Finding the biaxial strain in the (0001) plane at which Si5SnC6 (P3m1) reached a chosen band gap

For Si5SnC6 (P3m1), we looked for the biaxial strain in the (0001) plane at which the band gap was 2.00 eV, give or take 0.01 eV. We ran GFN1-xTB in tblite 0.8.0 at one setting after another. We could only run calculations at 0, +0.75, +1.5 and +2.25 %, so we limited the search to these settings.

We began with a run at 0 %, which gave 1.84 eV. We had started at one end of the range, and the result there was already too low. Because no setting lay further out on that side, the search could only continue in the other direction. The next run used +0.75 % and returned 1.90 eV. We drew a straight line through the last two results. It crossed the target at about +2.00 %, so we ran the nearest available setting, +2.25 %, and got 2.00 eV. That was close enough, and the search ended here.